Among 10 crystals of space group Cm, one with a mean nearest-neighbour distance of 2.710 Å (tolerance 0.030 Å) is sought. Each candidate is calculated in turn with PET-MAD-S 1.6 in UPET. The mean atomic mass, already known, is listed for each candidate:

| candidate | mean atomic mass (u) |
|---|---|
| HfWN | 125.4 |
| Nb2V2CN3 | 42.7 |
| Zn2CdHgTe4 | 119.3 |
| Sc2AlGaSiO8 | 26.4 |
| Si2GeC | 35.2 |
| Mg3ZnCd2Se3S3 | 58.0 |
| SiGe2Sn | 73.0 |
| WMoSi3Ge | 72.8 |
| SnPI | 92.2 |
| Al3In3As5P | 69.2 |

For crystals of space group Cm, earlier results link a higher mean atomic mass mostly to a larger mean nearest-neighbour distance. The next candidate is picked accordingly.

First: Nb2V2CN3, giving 2.066 Å.

Too low. Next is Zn2CdHgTe4, whose mean atomic mass is higher (119.3 u). Result: 2.699 Å.

This matches 2.710 Å within the tolerance, so this crystal is the one looked for.